The mean nearest-neighbour distance of In4SbAsP2 (Pmm2) should reach 2.4373 Å within 0.0080 Å. The share of In replaced by Al is varied to find the point. Method: PBEsol, program: the unnamed code. The available settings are 0, 25, 50, 75 and 100 %. No others can be run.

First setting 25 %. The value comes out as 2.5210 Å. Above target. With one point the trend is unknown, so 50 % is tried next. Result: 2.4855 Å. The last two points on a straight line give about 84 % for the target. The run goes to 75 %, the nearest option, and gives 2.4518 Å. The last step went the right way but not far enough. The next run is at 100 %. It gives 2.4328 Å. This is within the tolerance. The search ends here.